## Screening crystals that contain gallium for a target minimum direct gap

Which of 10 crystals that contain gallium has a minimum direct gap of 3.525 eV, to within 0.100 eV? To answer this, candidates are calculated one after another with PBE, using Quantum ESPRESSO 7.5. The geometries were not relaxed in the present calculations. They had been relaxed earlier with PBEsol. The search can draw on the mean atomic mass, which is known for each candidate and listed below.

| candidate | structure | mean atomic mass (u) |
|---|---|---|
| Al5Ga2Sb2As5 | R3m | 64 |
| YSc3GaN5 | R3m | 36 |
| YGa4N5 | R-3m | 44 |
| ScGa2In3As6 | Cm | 82 |
| GaN | zinc blende | 42 |
| GaIn2BN4 | P3m1 | 46 |
| AlGa3O6 | R3 | 33 |
| GaAlP2 | P-4m2 | 40 |
| SrLaGaO4 | I4mm | 51 |
| Ga2In3N5 | C2/m | 55 |

The choice among the candidates draws on earlier results for crystals that contain gallium, in which those with a higher mean atomic mass mostly have a smaller minimum direct gap. The search started from ScGa2In3As6, for which the calculated minimum direct gap is 0.238 eV. Since the value falls short of the target, the next candidate was chosen with a lower mean atomic mass. This is GaN, at 42 u, and the result was 1.786 eV. As the value is too low, the search moved to a lower mean atomic mass, taking YSc3GaN5 (36 u). The outcome was 1.252 eV. The result for YSc3GaN5 did not follow the rule of thumb and moved away from the target. The mean atomic mass is therefore not the sole determinant, and the search continues. Because the result is too low, a candidate with a lower mean atomic mass followed, namely AlGa3O6 with 33 u. The calculated value is 3.578 eV. The result matches the target of 3.525 eV, so this is the crystal that was looked for.